Using SevenNet 0.13.0 with SevenNet-l3i5, we go through 13 crystals that contain silicon, one at a time, to find a maximum zone-centre phonon frequency without LO shift of 384 cm⁻¹ within 20 cm⁻¹.

For every candidate, the mean atomic mass is already known and listed here.

```
candidate,structure,mean atomic mass (u)
SiGe2PbO8,P2,42.38
MgSiAs2,I-42d,50.56
ZrTaSiC,R3m,78.07
Ti2VWSi4,Pmm2,55.36
Ni7PdSiGe7,Pm,65.86
HfNi3PtSi,P3m1,96.29
Mg4TiSiO8,P3m1,21.51
Ti3V3Si2C4,P3m1,33.39
TaSi2C3,Imm2,45.53
Ta6AlSi,Pm-3,142.60
La2Si2O7,Cmc2_1,40.54
HfSiC2,R3m,57.65
Zn4SiGeO8,P3m1,35.02
```

Earlier results give us a hint for crystals that contain silicon. Those whose mean atomic mass is higher mostly have a maximum zone-centre phonon frequency without LO shift that is lower, so we pick candidates with that in mind.

For HfSiC2, the first candidate, we obtain 800 cm⁻¹.

That is too high, so the next candidate should have a higher mean atomic mass: HfNi3PtSi, with 96.29 u. It gives 392 cm⁻¹.

That matches the target of 384 cm⁻¹, so this is the crystal we were looking for, found after two runs.